# Dependence of the strain normal to the plane of Ni2SiGe (Pmn2_1) on biaxial strain in the (010) plane

This section determines the biaxial strain in the (010) plane at which the strain normal to the plane of Ni2SiGe (Pmn2_1) reaches −0.9 %, within 0.2 %. The question is answered by calculations with PBEsol in VASP. Results can be obtained at -2, -1, +1 and +2 %, and at no other settings.

A first calculation is carried out at −1 % and returns 1.0 %. It is known that a crystal that is stretched in a plane usually gets thinner across it. As the value at this stage is too high, the search proceeds to +1 %, which gives −0.8 %. The value falls within the accepted tolerance, which brings the search to an end after two runs.